Which of the crystals that contain aluminium has the wanted bulk modulus

Which of these 13 crystals that contain aluminium has a bulk modulus of 94 GPa, within 7 GPa? To find out, we calculate the bulk modulus candidate by candidate, with MACE-MPA-0 in MACE 0.3.16.

From earlier calculations, the mean nearest-neighbour distance of each candidate is already known. The values are listed below.

```
candidate    structure  mean nearest-neighbour distance (Å)
AlAuSe2           P3m1                               2.4553
Al2Ga4AsP5          P1                               2.3902
YScAlN3           P2/m                               2.2216
ZrAlSiC         P4/mmm                               2.4077
TaNbAl2O8         Pnc2                               1.9054
Al7Co4CuRh2       Amm2                               2.4836
Al2CoB6           R-3m                               1.8926
Sc3Ta3Al2N2       Amm2                               2.2995
Al2In3Sb4P         R3m                               2.6583
YAl2Cu3O6         C2/m                               1.9064
Al3Ga2InSb6         Pm                               2.6940
AlB2PN2          I-4m2                               1.7523
Al3InPd2          Fmm2                               2.6487
```

Earlier results for crystals that contain aluminium show that those with a larger mean nearest-neighbour distance mostly have a lower bulk modulus. We use this to guide the choice of candidates. We begin with Al2CoB6, which gives 227 GPa. The result is above the target. We therefore choose a candidate with a larger mean nearest-neighbour distance, namely Al3InPd2 at 2.6487 Å, and obtain 97 GPa. This crystal is the one we were looking for, so the search ends here.